Notes on biaxial strain in the (0001) plane and the target mean nearest-neighbour distance of CrMoC2 (P6_3/mmc)

Question: at which biaxial strain in the (0001) plane does the mean nearest-neighbour distance of CrMoC2 (P6_3/mmc) reach 2.0608 Å, within 0.0020 Å? Calculations with PBEsol in Quantum ESPRESSO 7.5 are used to find out. Runs can be done only at -3, -2, -1 and 0 %.

At 0 % the result is 2.0739 Å. Stretching a crystal usually moves its atoms apart. With the value too high, that points to −2 % as the next setting. Result: 2.0568 Å.

Between −2 % and 0 % the value must cross the target. At −1 % the result is 2.0651 Å. No setting meets the tolerance. The target of 2.0608 Å lies between the results of −2 % and −1 %, which are neighbours, but neither is close enough. Closest is −2 %, at 2.0568 Å. A straight line between the two results reaches the target at about −1.5 %.